Searching among crystals of space group Pmn2_1 that contain arsenic for a given mean nearest-neighbour distance

The problem is to find which of 15 crystals of space group Pmn2_1 that contain arsenic has a mean nearest-neighbour distance of 2.6150 Å, within 0.0100 Å. The mean nearest-neighbour distance is calculated with MACE-MPA-0 in MACE 0.3.16, for one candidate at a time. The table below gives the mean atomic mass of every candidate, which is known beforehand.

```json
[
  {"candidate": "RuAsP", "mean atomic mass (u)": 69},
  {"candidate": "Al3Ga3As4P2", "mean atomic mass (u)": 54},
  {"candidate": "Ga2AsP", "mean atomic mass (u)": 61},
  {"candidate": "FeSbAs", "mean atomic mass (u)": 84},
  {"candidate": "Li3AsO4", "mean atomic mass (u)": 20},
  {"candidate": "InPt2As", "mean atomic mass (u)": 145},
  {"candidate": "GaInAs2", "mean atomic mass (u)": 84},
  {"candidate": "Fe3NiAsP", "mean atomic mass (u)": 55},
  {"candidate": "Cr2AsP", "mean atomic mass (u)": 52},
  {"candidate": "AlNiPtAs", "mean atomic mass (u)": 89},
  {"candidate": "VCoAs2", "mean atomic mass (u)": 65},
  {"candidate": "AlPtIrAs", "mean atomic mass (u)": 122},
  {"candidate": "Ga6BiSbAs4", "mean atomic mass (u)": 87},
  {"candidate": "GaInAsP", "mean atomic mass (u)": 73},
  {"candidate": "AlNi2As", "mean atomic mass (u)": 55}
]
```

The choice is guided by a tendency seen in earlier results for crystals of space group Pmn2_1 that contain arsenic: a higher mean atomic mass mostly goes with a larger mean nearest-neighbour distance. The first candidate is AlNi2As. Its mean nearest-neighbour distance comes out as 2.3733 Å. Since the value is too low, the next candidate should have a higher mean atomic mass. We choose Ga6BiSbAs4 (87 u), which gives 2.5406 Å. The last two results suggest, on a straight line, a mean atomic mass of about 101 u. We therefore calculate AlNiPtAs, whose mean atomic mass of 89 u is the closest remaining, and obtain 2.4689 Å. Contrary to the guide, the value for AlNiPtAs departs from the target. The mean atomic mass does not account for everything, and the search is continued. As the result is too low, we proceed to AlPtIrAs, whose mean atomic mass of 122 u is higher. The calculation gives 2.5356 Å. This is too low, so a crystal with a higher mean atomic mass is taken next: InPt2As, with a mean atomic mass of 145 u. It gives 2.6102 Å. For InPt2As we obtain 2.6102 Å, which satisfies the condition. This concludes the search after five runs.